The search covers 11 crystals of space group I4/mmm. Target: a density of 7.33 g/cm³, within 0.30 g/cm³. Each run is one TPSS calculation in VASP 6.6.1 for one candidate. For every candidate, we already know the mean atomic mass:

| candidate | mean atomic mass (u) |
|---|---|
| TaPd3 | 125 |
| Hf2Cd | 156 |
| CaFe2As2 | 60 |
| TaAl3 | 65 |
| VSi2 | 36 |
| Ba2ZnN2 | 74 |
| Rh | 103 |
| Ca2GeO4 | 31 |
| Zr2Cd | 98 |
| AgSn2 | 115 |
| Sn | 119 |

In crystals of space group I4/mmm, mean atomic mass and density mostly rise together: a higher mean atomic mass goes with a higher density. Earlier results show this, and we use it here.

The first candidate is Ca2GeO4. Its density comes out at 4.28 g/cm³. The result is below the target. Next: a crystal with a higher mean atomic mass, namely TaAl3 (65 u). Result: 6.92 g/cm³. A straight line through the last two results reaches the target at a mean atomic mass near 70 u. The closest candidate still left is Ba2ZnN2 (74 u), which gives 5.42 g/cm³. The result for Ba2ZnN2 moved away from the target. This goes against the rule of thumb. So mean atomic mass is not all that counts. The search goes on. Since the result is too low, we choose a crystal with a higher mean atomic mass. This is Zr2Cd, at 98 u. Its result is 7.45 g/cm³. So the search ends with this crystal, close enough to 7.33 g/cm³.